**Finding a crystal with a chosen minimum direct gap among elemental crystals**

To find which of 8 elemental crystals has a minimum direct gap of 2.459 eV within 0.200 eV, candidates are calculated one at a time with PBEsol in Quantum ESPRESSO.

The following values of volume per atom come from earlier calculations on the candidates.

```
candidate      volume per atom (Å³)
Se (P3_121)                    24.0
C (R-3)                         5.5
B (R-3m)                        7.2
Ge (P4_2/mnm)                  25.9
S (P3_121)                     24.8
S (P3_221)                     24.8
C (diamond)                     5.6
Si (diamond)                   20.0
```

For elemental crystals, earlier results suggest that the minimum direct gap is mostly smaller where the volume per atom is larger. The choice of candidates follows this trend.

First, C (R-3) is calculated. Its minimum direct gap is 4.719 eV. That is too high, so a crystal with a larger volume per atom comes next: Si, whose volume per atom is 20.0 Å³. It gives 2.520 eV. This is the crystal the search was looking for, found after two runs.